**Crystals that contain beryllium: selection by formation energy**

Among 16 crystals that contain beryllium, we look for one with a formation energy of −2.10 eV/atom ± 0.08 eV/atom. Candidates are calculated one by one with r2SCAN in VASP 6.6.1.

Each candidate's mean nearest-neighbour distance, as found in earlier calculations, is given in the table.

\begin{tabular}{lrr}
\hline
candidate & structure & mean nearest-neighbour distance (Å) \\
\hline
Be3HgO4 & I-42m & 1.76 \\
BeNi & CsCl type & 2.24 \\
BeHgF3 & cubic perovskite & 2.04 \\
Be3HgSe2S2 & Pmm2 & 2.22 \\
Be2Hg2SeS3 & P3m1 & 2.28 \\
K4BeAsP & R3m & 2.77 \\
Mg3ZnBe2Cd2S8 & P2 & 2.30 \\
BeAg2GeS4 & I-42m & 2.26 \\
HfBeAg2S4 & I-42m & 2.28 \\
Y2BeP2S & P-6m2 & 2.39 \\
BeS & wurtzite & 2.11 \\
Be3Pb3Se4S2 & P4mm & 2.32 \\
BeCd3SeS3 & R3m & 2.31 \\
BePt2Si & Heusler & 2.55 \\
KBe2BCl2O3 & R32 & 1.78 \\
RbBe2BO3F2 & R32 & 1.60 \\
\hline
\end{tabular}

In earlier results for crystals that contain beryllium, mean nearest-neighbour distances and formation energies mostly rise together. A larger mean nearest-neighbour distance thus suggests a higher formation energy.

For Be3HgSe2S2, the first candidate, the formation energy is −0.79 eV/atom. Too high, so next a crystal with a smaller mean nearest-neighbour distance: Be3HgO4, at 1.76 Å. It gives −2.06 eV/atom. Be3HgO4 meets the target of −2.10 eV/atom with −2.06 eV/atom, after two runs.